In this exercise, the strain along [100] under uniaxial stress is varied until the volume per atom of Nb2Mo3 (C2/m) equals 16.405 Å³ within 0.007 Å³. The values are calculated with r2SCAN using the unnamed code. The admissible settings for a run are -1, 0, +1 and +2 %. No other values can be treated.

At 0 %, the initial run gives 16.451 Å³.
As the value found so far is too high and stretching a crystal usually gives it more volume, the search continues with -1 %. The result at this setting is 16.402 Å³.
This agrees with the target within the tolerance, and the search concludes.